This section describes how I searched 8 crystals that contain boron for a density of 12.3 g/cm³ (within 0.3 g/cm³), computing the density for each candidate in turn with PBE in VASP. I used the already known mean atomic masses of the candidates, collected in the following table.

```
candidate   structure  mean atomic mass (u)
W3B5            Im-3m                  75.7
BO3        Cu3Au type                  14.7
PdB            P4/mmm                  58.6
B3As5            R-3m                  50.9
InBS2        P6_3/mmc                  47.4
Li2B3           P-6m2                   9.3
MgB2              P-1                  15.3
Zr2B3            C2/m                  43.0
```

For crystals that contain boron, earlier calculations show that the density mostly rises with the mean atomic mass: a higher mean atomic mass usually comes with a higher density. This guided my choice.

For the first candidate, BO3, the calculation gives 3.0 g/cm³. Since the result falls short of the target, the next candidate has a higher mean atomic mass. I took W3B5 (75.7 u) and obtained 12.4 g/cm³. The search therefore ends here, with this crystal as the one sought.